We run MACE 0.3.16 with MACE-MPA-0 at several values of the biaxial strain in the (001) plane until the mean nearest-neighbour distance of BP (zinc blende) lies within 0.002 Å of 1.952 Å. Runs are possible only at -3, -1.5, 0, +1.5 and +3 %, and the search therefore stays within this set.

We start at 0 % and obtain 1.961 Å. The current value is too high. Since stretching a crystal usually moves its atoms apart, the search moves to -1.5 %, which gives 1.952 Å. With this result inside the tolerance around the target of 1.952 Å, the search concludes after two runs.